**Which of the crystals that contain oxygen has the wanted band gap?**

The goal is a band gap of 6.8 eV, within 0.1 eV. The candidates are 11 crystals that contain oxygen. We calculate them one after the other with HSE06, using VASP 6.6.1. Before these calculations, the structures were relaxed with a different method, PBE.

The mean atomic mass of each candidate is already known. It is listed below.

<table>
<tr><th>candidate</th><th>structure</th><th>mean atomic mass (u)</th></tr>
<tr><td>ScNbGe2O6</td><td>Amm2</td><td>37.91</td></tr>
<tr><td>SrCu2B2O6</td><td>I4/mcm</td><td>30.21</td></tr>
<tr><td>AlInO3</td><td>P6_3/mmc</td><td>37.96</td></tr>
<tr><td>HfTiMn2O6</td><td>R3</td><td>43.22</td></tr>
<tr><td>LiTaO3</td><td>C2/m</td><td>47.18</td></tr>
<tr><td>LuAlO3</td><td>R3m</td><td>49.99</td></tr>
<tr><td>BaSrHfTiO6</td><td>P4/nmm</td><td>54.73</td></tr>
<tr><td>SiO2</td><td>P6_3/mmc</td><td>20.03</td></tr>
<tr><td>YScO3</td><td>R-3c</td><td>36.37</td></tr>
<tr><td>Rb2Sn2O3</td><td>R-3m</td><td>65.19</td></tr>
<tr><td>YAlO3</td><td>R-3c</td><td>32.78</td></tr>
</table>

Which candidate comes next? For crystals that contain oxygen, earlier results help. A higher mean atomic mass there mostly means a smaller band gap.

For HfTiMn2O6, the first candidate, the band gap is 3.6 eV.

This falls short. We try SiO2, with a lower mean atomic mass of 20.03 u. It gives 7.1 eV.

The value is above the target. So the next crystal should have a higher mean atomic mass. YAlO3 has 32.78 u, and it gives 6.8 eV.

This is the crystal we were looking for.